This record addresses the following question: which of 11 crystals that contain aluminium has a volume per atom of 10.92 Å³, within 0.60 Å³? The volume per atom is calculated for one candidate at a time with LAK in VASP 6.6.1. Listed below is the mean atomic mass of each candidate, which is known beforehand.

| candidate | structure | mean atomic mass (u) |
|---|---|---|
| Sc2Al2InN5 | R-3m | 33 |
| HfAlNi | P-62m | 88 |
| AlCu | R-3m | 45 |
| NbAlCo2 | Heusler | 59 |
| ScAl2InO6 | R3 | 31 |
| HfAlAu | half-Heusler | 134 |
| AlGaIn2P4 | P3m1 | 56 |
| ScAlInN3 | P3m1 | 38 |
| Ba2TaAlO6 | Fm-3m | 58 |
| AlSb | zinc blende | 74 |
| AlInAs2 | P-4m2 | 73 |

Among crystals that contain aluminium, a higher mean atomic mass has mostly gone with a larger volume per atom in earlier results, and the search uses this as a guide.

For HfAlNi, the first crystal calculated, the volume per atom is 15.85 Å³.

The value is above the target. Next comes a crystal with a lower mean atomic mass: AlInAs2, at 73 u. Its result is 26.51 Å³.

The result for AlInAs2 moved away from the target, contrary to the rule of thumb. The mean atomic mass therefore does not determine the outcome alone. As the result exceeds the target, the next candidate should have a lower mean atomic mass. ScAl2InO6, with 31 u, yields 10.18 Å³.

On a straight line through the last two points, the target corresponds to a mean atomic mass of approximately 33 u. The nearest remaining crystal, Sc2Al2InN5 (33 u), gives 10.60 Å³.

The search is complete: Sc2Al2InN5 reaches 10.60 Å³, within the tolerance.